Search over pressure for a target lattice parameter a in SiGe (zinc blende)

At which pressure does the lattice parameter a of SiGe (zinc blende) come to 5.513 Å, within 0.007 Å? The question was answered with PET-OMAD-S calculations carried out in UPET. Runs are available at 0, 1.5, 3, 4.5 and 6 GPa and at no other settings, which means the setting in question can only be one of these.

The search begins at 1.5 GPa, where the result is 5.501 Å. It is known that pressure usually shortens the lattice parameters. With the current value too low, this pointed the search toward 0 GPa, and the run there gave 5.536 Å. The search ended without a setting inside the tolerance. Between the neighbouring settings 0 GPa and 1.5 GPa, the results bracket 5.513 Å, yet both miss it by too much. The closest is 1.5 GPa with 5.501 Å, while linear interpolation places the target near 1.0 GPa.